Calculations with PBE in Quantum ESPRESSO are used to identify, among 10 films with (11-20) faces, a crystal with an electron affinity of 2.55 eV, within 0.08 eV. Candidates are taken one at a time. The candidates and their band gaps, taken from earlier calculations, are as follows.

| candidate | crystal structure | film | band gap (eV) |
|---|---|---|---|
| MgZnCdO3(11-20) | P3m1 | 9.4 Å | 0.8 |
| ZnCd2Hg2Te5(11-20) | R3m | 6.9 Å | 1.1 |
| AlGa2SbAs2(11-20) | P3m1 | 8.4 Å | 1.0 |
| Al2In3SbAs4(11-20) | R3m | 4.3 Å | 1.6 |
| Mg2Sn2As3P(11-20) | – | 9 Å, P at the surface | 0.6 |
| Si2Ge3Sn(11-20) | P3m1 | 4.1 Å, H-capped | 1.9 |
| AlBiO3(11-20) | R3c | 10.8 Å | 2.4 |
| Sn2Pb3Se3S2(11-20) | R-3m | 4.3 Å | 1.4 |
| KCaCO3F(11-20) | P-6m2 | 7.7 Å | 3.8 |
| ZnCdHgS3(11-20) | P3m1 | 8.2 Å | 1.4 |

The choice was guided by a trend found in earlier results for films with (11-20) faces: where the band gap is larger, the electron affinity is mostly smaller.

AlGa2SbAs2(11-20) is calculated first and gives 3.95 eV.

The result lies above the target, so AlBiO3(11-20), whose band gap is larger at 2.4 eV, is calculated next. It yields 3.33 eV.

To lower the result, a candidate with a larger band gap is selected: KCaCO3F(11-20) (3.8 eV), giving 1.86 eV.

The search ended without a result. On the evidence of the computed values and the rule that guided the selection, the sought crystal would have a band gap between 2.4 eV and 3.8 eV, but none of the remaining untried candidates falls within that range. The closest value obtained was that of KCaCO3F(11-20), at 1.86 eV.